**Finding the biaxial strain in the (0001) plane that gives NaCoO2 (R-3m) a chosen volume per atom**

Our target is a volume per atom of 9.34 Å³ for NaCoO2 (R-3m), with a tolerance of 0.01 Å³. The setting we vary is the biaxial strain in the (0001) plane, and each run uses r2SCAN in VASP 6.6.1. The workflow can run calculations only at -0.5, 0, +0.5 and +1 %.

The search begins with a run at 0 %, which gives 9.27 Å³.

So far the result is too low, and stretching a crystal usually gives it more volume. The search therefore moves to +0.5 %, on the side that corrects this, and obtains 9.34 Å³. Since this is close enough to 9.34 Å³, within the tolerance, no further runs are needed. The search took two runs in total.